Finding a target volume per atom among crystals of space group Cm

Which of 14 crystals of space group Cm has a volume per atom of 13.55 Å³, within 0.70 Å³? We calculate the volume per atom with PBEsol in the unnamed code, one candidate at a time. For each candidate, the table gives the known mean atomic mass.

```
candidate	mean atomic mass (u)
Si12Ge3Sn	42.1
MnFeP2	43.2
Ge7Sn	78.4
LaScTa2O8	56.1
TiNb2MoO8	38.1
Si4Ge6SnPb	72.8
Na4Mg4SbP3	33.7
Si3Ge3Sn2	67.4
Bi2Sb2Te5S	133.2
Cu4SiGeTe6	93.4
Mg2CdHg3S6	79.6
In4BSb2P3	80.7
BiSb3Te5Se	129.1
MgCoSn2O4	48.1
```

Among crystals of space group Cm, a higher mean atomic mass mostly goes with a larger volume per atom, according to earlier results. This guides our next pick.

The first candidate is BiSb3Te5Se. It gives 31.08 Å³. Too high. A lower mean atomic mass should help, so we try MnFeP2 (43.2 u) and get 10.97 Å³. A linear estimate from the last two results points to a mean atomic mass of about 54.2 u. We take LaScTa2O8, at 56.1 u the closest remaining candidate, and obtain 13.28 Å³. LaScTa2O8 meets the target with 13.28 Å³, after three runs.